A wanted minimum direct gap for MgCd2Te2Se (Cm) by adjusting the thickness of a film with (010) faces

At which thickness of a film with (010) faces does the minimum direct gap of MgCd2Te2Se (Cm) reach 2.13 eV, within 0.03 eV? Runs with r2SCAN in VASP answer this. The available settings are 4.5, 6.7, 9 and 11.2 Å. No other setting can be run.

A first run at 9 Å yields 2.25 eV.

That lies above the target. To find the direction, a second run is made at 4.5 Å, and it gives 2.71 eV.

The step took the result further from the target, so the search turns to 11.2 Å. It gives 2.14 eV.

Since the result is within the tolerance, the search ends.